**Finding the strain along [001] under uniaxial stress that gives GeSn2Te2Se (Cm) the right band gap**

At what strain along [001] under uniaxial stress does GeSn2Te2Se (Cm) arrive at a band gap of 0.247 eV, give or take 0.006 eV? The search below answers this with LDA calculations in CP2K. The geometry of each crystal came from an earlier relaxation with PBE, a method other than the one used for the values here. Because runs can only be performed at -2.4, -1.6, -0.8 and 0 %, the question comes down to choosing among these settings.

Starting at 0 %, the calculation returns 0.373 eV. The search began at the edge of the range, where the result turned out too high. That narrowed the options to settings on one side only, and the following run, with -0.8 %, gives 0.372 eV.

Heading the right way but not yet far enough, the search pushes on to -1.6 %, where the result is 0.306 eV. Fitting a straight line to the last two points puts the target near -2.32 %. At -2.4 %, the nearest setting available, the result is 0.247 eV. This is within the tolerance of the target value, so no further runs are needed.